**Nb2Pb2O7 (Fd-3m): setting the minimum direct gap by adjusting the biaxial strain in the (001) plane**

The question was at which biaxial strain in the (001) plane the minimum direct gap of Nb2Pb2O7 (Fd-3m) reaches 1.127 eV, to within 0.006 eV. I've tried to answer it with PBE calculations in VASP 6.6.1. The calculations can only be run at -2.4, -1.6, -0.8 and 0 %.

A first calculation at -1.6 % came out at 1.050 eV. This falls short of the target. With only one point it is unclear in which direction to move, so the next run was at 0 %, which gave 1.124 eV. That falls within the tolerance, so no further runs were needed.